## Finding the biaxial strain in the (001) plane that gives Al6As5P (Pm) its target density

The question for Al6As5P (Pm) is at which biaxial strain in the (001) plane its density reaches 3.731 g/cm³, within 0.010 g/cm³. We answer it with r2SCAN calculations in GPAW. We can run the calculations at -4.5, -3, -1.5 and 0 % and at no other settings.

We start at 0 % and get 3.486 g/cm³. So far the result is too low. We know that stretching a crystal usually lowers its density, so that points to -3 % as the next setting. It gives 3.647 g/cm³. A linear estimate from the last two points puts the target near -4.6 %, so we run the closest setting, -4.5 %, and get 3.732 g/cm³. That is inside the tolerance, so the search stops here after three runs.

For reference, here are all the runs described above, in the order they were made:

<table>
<tr><th>strain (%)</th><th>density (g/cm³)</th></tr>
<tr><td>0</td><td>3.486</td></tr>
<tr><td>-3</td><td>3.647</td></tr>
<tr><td>-4.5</td><td>3.732</td></tr>
</table>